This search looks for the biaxial strain in the (0001) plane that brings the mean nearest-neighbour distance of SiO2 (P6_222) to 1.624 Å, with a tolerance of 0.001 Å, using PET-OMAD-S calculations run in UPET. The calculations are restricted to the following settings: -2.4, -1.2, 0, +1.2 and +2.4 %.

At 0 %, the starting point, the result is 1.617 Å.

Because stretching a crystal usually moves its atoms apart, a result that is too low tells us which side of the range to try next. We therefore choose +2.4 % and obtain 1.624 Å.

The search is therefore complete after two runs.